At which biaxial strain in the (0001) plane does the effective hole mass of Li2TaNbO6 (R3) reach 2.103 mₑ, within 0.005 mₑ? This section answers the question with PBEsol calculations in VASP. Calculations are available only at -2, -1, 0, +1 and +2 %.

Beginning at 0 %, the calculation returns 2.078 mₑ. Since the result is too low and its dependence on the setting is not yet known, a second run follows at -1 %. It yields 1.998 mₑ. This moved away from the target. The search therefore turns to the other side, at +1 %, which gives 2.093 mₑ. The result approached the target but did not reach it. A further step to +2 % gives 2.117 mₑ. Between +1 % and +2 % no further setting is available, and neither of their results lies within the tolerance of the target value. The target, 2.103 mₑ, would be reached at about +1.4 % on a straight line between them. The closest result is that of +1 %, 2.093 mₑ.